## Determination of the pressure that gave AuCl3 (P2_1/c) the wanted minimum direct gap

At which pressure does the minimum direct gap of AuCl3 (P2_1/c) come to 0.948 eV, within 0.006 eV? LDA calculations in GPAW were used to find out. All calculations used structures previously relaxed at the r2SCAN+D3(BJ) level. Only the settings 0, 2, 4 and 8 GPa were available for runs.

At 0 GPa, the initial run yielded 1.058 eV. Since the first run was already at the limit of the range and gave too high a value, the remaining settings all lay in one direction. 4 GPa was selected next. Result: 1.022 eV. Moving further in the same direction, a run at 8 GPa yielded 0.948 eV. The tolerance was met, and the search ended here.

The runs described above are listed below in the order in which they were carried out.

| pressure (GPa) | minimum direct gap (eV) |
|---|---|
| 0 | 1.058 |
| 4 | 1.022 |
| 8 | 0.948 |